## A search over thickness of a film with (11-20) faces for a target density of states near the Fermi level of Nb2WCN2 (P3m1)

We want to find the thickness of a film with (11-20) faces at which the density of states near the Fermi level of Nb2WCN2 (P3m1) reaches 0.75 states/eV per atom, within 0.01 states/eV per atom. To answer this, we run calculations with PBE in the unnamed code. Only the settings 4.4, 5.9, 7.4 and 8.8 Å are open to us for calculations.

The first run, at 7.4 Å, gives 0.56 states/eV per atom. The value lies below the target. Since a single run does not tell us the direction, we try 8.8 Å next and obtain 0.52 states/eV per atom. The last step goes in the wrong direction, so we try 4.4 Å, on the other side. This gives 0.75 states/eV per atom. The result falls within the tolerance, so no further run is needed.